Goal: find, among 12 crystals that contain mercury, a crystal with a formation energy of −0.44 eV/atom, within 0.02 eV/atom. We run SOGGA in VASP 6.6.1 on one candidate at a time.

Earlier calculations give us the mean nearest-neighbour distance for each candidate, listed here:

```
candidate	structure	mean nearest-neighbour distance (Å)
Li2HgPbTe4	I-42m	2.714
Cu2HgSnSe4	I-42m	2.441
Cu2HgSiO4	Pmn2_1	1.805
Cu2HgSiS4	Pmn2_1	2.219
CdCu4HgSn2Te8	Amm2	2.605
Cu2HgSiTe4	Pmn2_1	2.559
LiCuHgPbTe4	I-4	2.626
Cu2HgSnS4	I-42m	2.325
Cu2HgSnSeS3	Cm	2.336
Zr4Ti4Ag3Hg	I4mm	2.833
Cu2HgPbTe4	I-42m	2.618
MgHg2PbTe4	R3m	2.834
```

So to pick the next candidate, we lean on what earlier results show for crystals that contain mercury: those with a larger mean nearest-neighbour distance mostly have a higher formation energy. Our first calculation is for Cu2HgSnS4, and it gives −0.32 eV/atom. Since the result is above the target, we pick Cu2HgSiS4 with its smaller mean nearest-neighbour distance of 2.219 Å. That gives −0.43 eV/atom. So Cu2HgSiS4 is our crystal, with −0.43 eV/atom. That took two runs.